For AgMo (Cmmm), the biaxial strain in the (001) plane giving a Fermi velocity of 5.43 ×10⁵ m/s within 0.02 ×10⁵ m/s is located with PBEsol calculations in GPAW 26.7.0. Runs are restricted to -1.6, -0.8, 0, +0.8 and +1.6 %, and no other settings can be used.

Starting at 0 %, the result is 5.56 ×10⁵ m/s. This is too high, and the direction is not yet known, so a second run is made at −0.8 %. It gives 5.63 ×10⁵ m/s. A linear estimate from the last two runs puts the target near +1.49 %. At +1.6 %, the closest setting available, 5.42 ×10⁵ m/s is obtained. With this, 5.43 ×10⁵ m/s is matched within the tolerance after three runs, and the search is closed.